## Which of the crystals that contain potassium has the desired band gap

The aim of this search is to find which of 9 crystals that contain potassium has a band gap of 7.869 eV, within 0.300 eV. The band gap is calculated with G0W0@PBE in ABINIT for one candidate at a time. All structures entering these calculations had previously been relaxed with r2SCAN.

Each candidate's mean atomic mass is known from the outset and is listed below.

| candidate | structure | mean atomic mass (u) |
|---|---|---|
| KTaO3 | cubic perovskite | 53.61 |
| KSnI3 | cubic perovskite | 107.70 |
| CsKSn2P2 | P3m1 | 78.56 |
| KCl | CsCl type | 37.27 |
| K2Te | antifluorite | 68.60 |
| KI | rock salt | 83.00 |
| KF | rock salt | 29.05 |
| KMgSb | P4/nmm | 61.72 |
| KSnAs | P6_3mc | 77.58 |

For crystals that contain potassium, it is known from earlier results that the mean atomic mass and the band gap mostly move in opposite directions: those with a higher mean atomic mass tend to have a smaller band gap. This served as a guide in choosing. The search begins with KSnAs, for which the calculation gives 0.547 eV. As this is below the target, the next candidate is KF, whose mean atomic mass of 29.05 u is lower. Its calculation yields 9.886 eV. The last two results define a straight line that reaches the target at a mean atomic mass of about 39.53 u. Of the candidates not yet calculated, KCl (37.27 u) is closest, and its result is 7.838 eV. Since this lies within the tolerance, the crystal in question is the one sought, and the search stops after three runs.